## Adjusting strain along [0001] under uniaxial stress to reach a set minimum direct gap for Si5Ge (P-3m1)

Search over the strain along [0001] under uniaxial stress for Si5Ge (P-3m1), target minimum direct gap 1.695 eV, tolerance 0.010 eV. Method HSE06@PBE, program GPAW. Structures: relaxed with r2SCAN before these calculations. Settings that can be run are limited to -2, -1, 0, +1 and +2 %.

Starting at 0 %, the result is 1.744 eV. Result too high, direction unknown from one point. Run at +1 % gives 1.788 eV.

A linear estimate gives about −1.1 %. Run at −1 %, nearest possible: 1.695 eV. The target was 1.695 eV, and this result is within tolerance. Done.